At which thickness of a film with (11-20) faces does the minimum direct gap of MgZn2CdS4 (R3m) equal 2.731 eV, within 0.030 eV? The question is answered by vdW-DF-cx calculations in SIESTA 5.4.2. Before these calculations, the structures had been relaxed with PBEsol. No settings other than 3.9, 5.9, 7.8 and 9.8 Å are accessible to calculation.

A first calculation at 3.9 Å gives a value of 3.120 eV.

At the limit of the range the value obtained was higher than required. The search therefore moves inward to 5.9 Å, for which the calculation gives 2.716 eV. This result lies within the tolerance, and the search ended.